Goal: find the thickness of a film with (0001) faces at which the surface energy of WSi2 (P6_222) reaches 1.910 J/m², within 0.004 J/m². We run PBE calculations in VASP. The only settings we can calculate are 6.6, 8.9, 11.1 and 13.3 Å.

We begin with 8.9 Å, which yields 1.932 J/m². The result lies above the target. To find out which way to go, we run at 6.6 Å and get 1.987 J/m². The last step goes the wrong way. We switch to 11.1 Å, on the other side, and get 1.911 J/m². That is within the tolerance. The search takes three runs in total.